Which of 10 crystals of space group P3m1 that contain hydrogen attains a lattice parameter c of 4.00 Å, within a tolerance of 0.04 Å? Candidates are calculated in turn, at the MACE-MPA-0 level in MACE 0.3.16. Each candidate's mean atomic mass is known from the outset and appears in the table that follows.

| candidate | mean atomic mass (u) |
|---|---|
| KErZnH6 | 31 |
| CaGaSnH | 57 |
| Ba4AlGa3Si4H4 | 56 |
| SrGaSnH | 69 |
| Ca4AlGa3Si4H4 | 32 |
| CaCdSnH2 | 55 |
| BaAlSiH | 48 |
| KYMgH6 | 18 |
| BaGaGeH | 70 |
| GaSnPbH | 99 |

Earlier results for crystals of space group P3m1 that contain hydrogen show that those with a higher mean atomic mass mostly have a larger lattice parameter c, and this guides the choice of candidate. We begin with GaSnPbH, which gives 4.91 Å. The next candidate, CaCdSnH2, has a lower mean atomic mass, namely 55 u, since the last result was too high. Its value is 4.80 Å. The value lies above the target, and KYMgH6, whose mean atomic mass of 18 u is lower, is tried next. The result is 3.94 Å. The value lies below the target, and KErZnH6, whose mean atomic mass of 31 u is higher, is tried next. The result is 4.01 Å. This crystal therefore meets the requirement, and the search is complete.